For SiC (R3m), we look for the strain along [11-20] under uniaxial stress that brings the volume per atom to 10.55 Å³, allowing a tolerance of 0.02 Å³. Each run is a PBEsol calculation in VASP. Keep in mind that runs are possible at -3, -1.5, 0, +1.5 and +3 % and at no other settings.

Our starting point is 0 %. There the result is 10.35 Å³.

We know that stretching a crystal usually gives it more volume. With the current value too low, this points to +3 % as the next setting, and the run there gives 10.56 Å³. That lies close enough to the target of 10.55 Å³, and the search is complete after two runs.